The strain along [0001] under uniaxial stress is sought at which LaScO3 (P6_3/mmc) has a mean nearest-neighbour distance of 2.1562 Å, within 0.0010 Å, using calculations with MACE-MPA-0 in MACE 0.3.16. Calculations are available only at 0, +1, +2 and +3 %.

The initial run at +1 % yields 2.1492 Å.

Since stretching a crystal usually moves its atoms apart and the present value is too low, +2 % is the natural next setting. It yields 2.1556 Å. With this value inside the tolerance, no further runs are needed.